Finding the biaxial strain in the (0001) plane that gives GaIn2As3 (P6_3mc) a chosen density

Calculations with PBE in VASP 6.6.1 are used to find out at which biaxial strain in the (0001) plane the density of GaIn2As3 (P6_3mc) equals 5.261 g/cm³, within 0.008 g/cm³. Only the following settings are available for runs: -1, -0.5, 0, +0.5 and +1 %.

The first run, at 0 %, gives 5.237 g/cm³. Here stretching a crystal usually lowers its density. With the value so far too low, that places the next run at -0.5 %, and the result there is 5.277 g/cm³. The available settings -0.5 % and 0 % are neighbours, and the target of 5.261 g/cm³ lies between their results, yet neither result is within the tolerance. The closest of the two is -0.5 %, with 5.277 g/cm³. A straight line between the two results reaches the target at about -0.30 %.